Using PET-OMat-S in UPET, the transverse speed of sound is calculated candidate by candidate until one of the 10 crystals of space group Cm comes within 0.05 km/s of 2.91 km/s. Listed below is the volume per atom of the candidates, as found in earlier calculations.

| candidate | volume per atom (Å³) |
|---|---|
| TaAl2Co3 | 12.980 |
| Ga2In3N5 | 14.239 |
| Nb3Co6CuW3 | 13.378 |
| Ba4Y2ScGaSe10 | 30.556 |
| Si8GeSn3 | 25.903 |
| Pd3Sn2Sb2 | 21.526 |
| Zn3PbTe2SeS | 28.207 |
| Zn5Te2Se2S | 25.126 |
| Be6Te5Se | 21.794 |
| In4AsP3 | 27.222 |

Among crystals of space group Cm, a larger volume per atom has mostly gone with a lower transverse speed of sound in earlier results, and the search uses this as a guide.

The search begins with Si8GeSn3, which gives 2.83 km/s.

With the result too low, Be6Te5Se follows, having a smaller volume per atom of 21.794 Å³. It gives 2.90 km/s.

This is the crystal that was looked for, so the search ends here.